### Screening of crystals that contain carbon by bulk modulus

Goal: find among 14 crystals that contain carbon one with a bulk modulus of 249 GPa within 10 GPa. Candidates are calculated one after another using PET-OMat-S in UPET. The formation energy of each candidate is known from earlier calculations. The table below lists them.

```
candidate          formation energy (eV/atom)
TiNbC2 (P4/mmm)                       -0.7277
Ta4CrC5 (R-3m)                        -0.4637
Cr3Al4C6 (R-3m)                        0.1379
Si4Ge3SnC2 (Cm)                        0.2745
TaNb2CN2 (Amm2)                       -0.9150
Si2Ge3Sn2C (Amm2)                      0.3278
Ge2Sn3C (I-4m2)                        0.4461
ZrCr3CN3 (P3m1)                       -0.4403
VInSnC (P3m1)                          0.6769
Ta5CrC6 (C2/m)                        -0.4845
Si7GeC8 (P3m1)                        -0.1737
Ta5WC2N4 (Cm)                         -0.8229
VWC2 (P3m1)                            0.2598
GePbC2 (P6_3mc)                        1.0499
```

Known trend for crystals that contain carbon: as formation energy rises, bulk modulus mostly falls. The choice of candidates follows this.

1. The first candidate is Si4Ge3SnC2. Its bulk modulus comes out as 95 GPa.
2. Too low. So the next pick has a lower formation energy. Ta5WC2N4, with -0.8229 eV/atom, gives 302 GPa.
3. Linear estimate: formation energy about -0.5419 eV/atom. Closest left: Ta5CrC6, at -0.4845 eV/atom. Value: 306 GPa.
4. Ta5CrC6 went the wrong way. So the formation energy alone does not decide the result. The search continues. To lower the result, Cr3Al4C6 is chosen for its higher formation energy of 0.1379 eV/atom. It gives 179 GPa.
5. By a straight line through the last two points, the target lies at a formation energy of about -0.2052 eV/atom. The next pick is Si7GeC8 (-0.1737 eV/atom), which gives 205 GPa.
6. That is too low. Next comes a crystal with a lower formation energy: ZrCr3CN3, at -0.4403 eV/atom. It gives 244 GPa.

This is the crystal the search was for. The search ends.